Goal: find the biaxial strain in the (10-10) plane that brings the strain normal to the plane of ScB2 (P6/mmm) to 0.399 %, give or take 0.040 %. Method: PBE, code: Quantum ESPRESSO. The setup allows runs at -1.6, -0.8, +0.8 and +1.6 % and at nothing in between.

At +1.6 % the result is -0.352 %. The current result is too low. It helps to recall that a crystal that is stretched in a plane usually gets thinner across it. Following that, we moved to -0.8 %, with a result of 0.187 %. Fitting a straight line to the last two runs gives an estimate of about -1.74 %. We take -1.6 %, as close as we can get, and obtain 0.380 %. This is close enough to the target of 0.399 %, and the search stops after three runs.